We search 12 crystals that contain aluminium for one with a formation energy of -0.33 eV/atom. A deviation of up to 0.02 eV/atom is accepted. Each candidate is calculated in turn with PET-OMat-S in UPET. Earlier calculations give the mean nearest-neighbour distance of each candidate. The table lists them.

| candidate | structure | mean nearest-neighbour distance (Å) |
|---|---|---|
| TiAl3Co | P3m1 | 2.54 |
| AlGaTeS2 | Imm2 | 2.36 |
| Sc2AlIn2N5 | R3m | 2.23 |
| Al2InB5N8 | I-4m2 | 1.66 |
| Al2Ni2Ag | R-3m | 2.51 |
| Zn3Al3As2PS3 | Cm | 2.36 |
| Al3Ir | C2/m | 2.62 |
| Al2Ga7InAs10 | Pm | 2.49 |
| LiAlCuAu | F-43m | 2.64 |
| GaAlP2 | P3m1 | 2.38 |
| Al5AsP3N | Cm | 2.21 |
| BaAl4 | I4/mmm | 2.88 |

Earlier results for crystals that contain aluminium help here. In them, mean nearest-neighbour distance and formation energy mostly increase together. The choice of candidate follows from this.

Al5AsP3N is the first candidate. It gives a formation energy of -0.62 eV/atom. The value lies below the target. So the next candidate should have a larger mean nearest-neighbour distance. We take Al3Ir, whose mean nearest-neighbour distance is 2.62 Å. The result is -0.49 eV/atom. The value is too low. We therefore choose a crystal with a larger mean nearest-neighbour distance. That crystal is BaAl4, with 2.88 Å. It gives -0.24 eV/atom. Since the result is too high, the next candidate has a smaller mean nearest-neighbour distance. It is LiAlCuAu, whose mean nearest-neighbour distance is 2.64 Å. The calculation gives -0.33 eV/atom. This is within the tolerance of the target. This crystal is the one we were looking for.